We have 10 sheets that contain tin and want one with an in-plane Young's modulus of 21 N/m, within 2 N/m. The in-plane Young's modulus is calculated for one candidate at a time, with PET-MAD-S 1.6 using UPET 0.3.1. Each candidate's mean nearest-neighbour distance has been calculated before, and the values are summarised below.

| candidate | mean nearest-neighbour distance (Å) |
|---|---|
| ZnSnS2 | 2.42 |
| SnTe | 2.91 |
| Sn4BrN4Cl3 | 2.28 |
| NbSnS4 | 2.50 |
| SnBi2Te4 | 3.11 |
| Sn2Pb2Se3S | 2.70 |
| CaSnI2F2 | 2.71 |
| SnSe2 | 2.72 |
| SnSb2Te4 | 3.06 |
| GeSnTe4 | 2.87 |

Since earlier results for sheets that contain tin show that a larger mean nearest-neighbour distance mostly goes with a lower in-plane Young's modulus, we can use the mean nearest-neighbour distance to guide the choice. We begin with Sn2Pb2Se3S. Its in-plane Young's modulus comes out as 43 N/m. This is above the target. A larger mean nearest-neighbour distance should help. SnTe has a mean nearest-neighbour distance of 2.91 Å, and its result is 21 N/m. With this result the search ends: this crystal is the one that was looked for.